Finding the biaxial strain in the (0001) plane that gives BaLiAs (P-6m2) a target mean nearest-neighbour distance

Runs with PBE in VASP 6.6.1 are used to find the biaxial strain in the (0001) plane at which the mean nearest-neighbour distance of BaLiAs (P-6m2) equals 2.941 Å within 0.005 Å. Calculations are available only at the following settings: -2.4, -1.2, 0, +1.2 and +2.4 %.

The search begins at 0 %, with a result of 2.917 Å.

The value so far is too low. Since stretching a crystal usually moves its atoms apart, the next run moves to +1.2 %, which gives 2.944 Å.

The result is close enough to the target of 2.941 Å, and the search stops here.

The runs, interpolated, give about +1.07 % as the setting for exactly 2.941 Å.